# Finding the biaxial strain in the (001) plane at which KLi4NbO5 (P-1) reaches a set mean nearest-neighbour distance

This search looks for the biaxial strain in the (001) plane at which the mean nearest-neighbour distance of KLi4NbO5 (P-1) equals 1.964 Å within 0.002 Å. Each run is a PET-OMAD-S+D3(BJ) calculation in UPET. Only the following settings can be used for a run: -1.5, 0, +1.5 and +3 %.

I start at 0 %, which gives 1.952 Å.

At this point the result was too low. It is known that stretching a crystal usually moves its atoms apart, so the next run used +1.5 % and gave 1.964 Å. The search is complete after two runs, as the result falls within the tolerance.